Which pressure gives Ta2O5 (I4/mmm) a lattice parameter c of 9.4721 Å, within 0.0200 Å? Runs with PBEsol in VASP 6.6.1 settle it. Runs are possible only at the following settings: 0, 2.5, 5 and 10 GPa.

At 0 GPa the result is 9.5875 Å. 5 GPa comes next, because pressure usually shortens the lattice parameters and the value so far is too high. It gives 9.3644 Å.

A linear estimate from the last two runs puts the target near 2.6 GPa. The closest setting, 2.5 GPa, gives 9.4775 Å. The result lies within the tolerance, so no further run is needed.